Search over 16 crystals that contain caesium for a refractive index of 2.369, within 0.030. Method: PBEsol. Program: VASP 6.6.1. One candidate per run. Known minimum direct gap, taken from earlier calculations, per candidate:

```
candidate,structure,minimum direct gap (eV)
Cs2AgAsCl6,Fm-3m,2.24
Cs2PtH6,Fm-3m,3.77
Cs2LiGaH4F2,C2/m,2.37
CsHClF,Ima2,5.20
CsAu3O2,P-3m1,1.75
CsN3,P4/mmm,3.87
CsNaTa2O6,Amm2,2.52
Cs2TiAg2Se4,P4_2/mcm,1.59
CsRbNaYCl6,F-43m,5.06
CsKHCl,P4mm,3.19
CsCdCl3,cubic perovskite,2.24
CsRbSnCl6,F-43m,2.53
CsSbP2O8,P-3,3.29
Cs2TaNbO6,Fm-3m,1.52
CsNaI2O8,R-3m,2.32
CsCSN,Pnma,4.20
```

For crystals that contain caesium, earlier results indicate that the refractive index is mostly lower where the minimum direct gap is larger. The search uses this to decide which candidate to try.

The search starts with CsSbP2O8. The result is 1.681.

That is too low. So the next candidate has a smaller minimum direct gap: Cs2TaNbO6, with 1.52 eV. It gives 2.647.

This is too high. The next candidate is CsNaTa2O6, whose minimum direct gap is larger, at 2.52 eV. It gives 2.339.

This is the crystal searched for. The search ends.